Using PBEsol in Quantum ESPRESSO, we searched for the strain along [010] under uniaxial stress at which BaTiO3 (Amm2) has a mean nearest-neighbour distance of 2.059 Å, within 0.001 Å. Only -1.5, 0, +1.5 and +3 % are available as settings for the runs.

At 0 %, the result is 2.068 Å.

Too high. The next run, at +1.5 %, shows which way to go: it gives 2.059 Å. The target was 2.059 Å, and this result is within the tolerance. The search ended after two runs.